The search covers 15 crystals that contain nitrogen and looks for a minimum direct gap of 2.672 eV, allowing 0.100 eV. Candidates are calculated singly with PBE+D3(BJ), using CP2K.

For each candidate, the volume per atom is known from previous calculations. The values are as follows.

```
candidate   structure  volume per atom (Å³)
AlGaIn2N4         R3m                  13.4
Ga2InN3         I-4m2                  13.0
Al4Ga4P7N          Cm                  19.0
Si3Ge2SnN8         Pm                  12.0
Al2GaN3         I-4m2                  10.8
SiPbN2            R3m                  15.2
Ca3SbN          Pm-3m                  22.4
Li2HN             R3m                   8.0
AlN         NiAs type                   8.4
Ca2NF           P-3m1                  15.7
Sr2NCl           R-3m                  22.8
Al3As2N         I-4m2                  17.7
Ge3N4          P6_3/m                  12.6
LuAgNF            R3m                  15.2
GaAlN2            R3m                  11.0
```

The choice is guided by earlier results for crystals that contain nitrogen, where the minimum direct gap is mostly smaller when the volume per atom is larger. The first candidate is Ca2NF, whose minimum direct gap comes out as 1.667 eV. The result falls short of the target, so the search moves to Si3Ge2SnN8, whose volume per atom of 12.0 Å³ is smaller. It gives 2.673 eV. This crystal satisfies the target within the tolerance, which ends the search after two runs.